For RuSi (CsCl type), the pressure is varied until the maximum zone-centre phonon frequency without LO shift is 260 cm⁻¹ within 2 cm⁻¹. Each run is a PBE calculation in VASP 6.6.1. Possible settings: 0, 3, 6 and 12 GPa only.

The first run, at 0 GPa, gives 222 cm⁻¹.
The first run used an extreme setting and gave a value that is too low, so only settings on one side remain. Next is 3 GPa, which gives 232 cm⁻¹.
Drawing a straight line through the last two results puts the target near 11.4 GPa. Next run at 12 GPa, the nearest available, gives 260 cm⁻¹.
Target reached within the tolerance after three runs, so no further runs are needed.